The task: find the share of Sb replaced by As at which InSb (zinc blende) has a volume per atom of 36.46 Å³, give or take 0.30 Å³. Calculations with PBE, run in VASP 6.6.1, will answer it. You cannot pick any value you like here. Runs are possible at 0, 25, 50, 75 and 100 %, and at no other settings.

To begin, a run at 100 % yields 29.65 Å³. With the first run at the end of the range and its value too low, the settings on one side are all that is left. The run with 50 % gives 33.00 Å³. The last step went the right way but not far enough, so we go further, to 25 %. This gives 34.76 Å³. A straight line through the last two runs reaches the target at about 1 %. The nearest available setting is 0 %, which gives 36.55 Å³. Here the result matches the target of 36.46 Å³ within the tolerance, and the search ends.